Calculations with VASP at the G0W0@PBE level are employed to determine the strain along [0001] under uniaxial stress at which the minimum direct gap of GaInP2 (P3m1) equals 1.35 eV within 0.01 eV. All crystals were first relaxed at the PBEsol level, and these structures were then used throughout. Because runs can be performed only at 0, +1.2, +2.4 and +3.6 %, the discussion that follows is confined to these settings.

At +3.6 %, the initial calculation yields 1.14 eV.

A value that is too low at the very end of the range leaves only the settings on one side to be tried, and the search accordingly moved to +2.4 %, where the result was 1.26 eV.

The last two results, joined by a straight line, point to a setting of about +1.5 %. The nearest one, +1.2 %, gives 1.35 eV.

Since this meets the target of 1.35 eV within the tolerance, the search ended here, having required three runs in all.